This experiment searches 11 crystals that contain iron for a degree of spin polarisation near the Fermi level of 61 %, with a tolerance of 1 %. The degree of spin polarisation near the Fermi level of each candidate is obtained separately with r2SCAN+rVV10 in the unnamed code. Geometries were taken from a prior relaxation with PBE. The mean atomic mass of each candidate is already known and is listed below.

```
candidate           mean atomic mass (u)
Fe3Co2Ni (P-3m1)                      57
FeNi3 (Pmmn)                          58
LaYFe2O6 (P4/mmm)                     44
Fe4Ni (I4/m)                          56
Fe3RuN (C2)                           57
SrZrFe2O6 (P4/mmm)                    39
Fe2CoNi (Cm)                          57
Fe3CoNiPd (Amm2)                      65
MnFeNi (I4mm)                         56
Fe4Co3Ni (P4/mmm)                     57
SrHfFe2O6 (P4/mmm)                    47
```

Earlier work on crystals that contain iron shows that a higher mean atomic mass is mostly found together with a higher degree of spin polarisation near the Fermi level, and this is used to direct the search.

Candidate 1: MnFeNi. Result: 32 %. This is too low, so a crystal with a higher mean atomic mass is taken next: FeNi3, with 58 u. It gives 61 %. This is the crystal that was sought, and the search ends.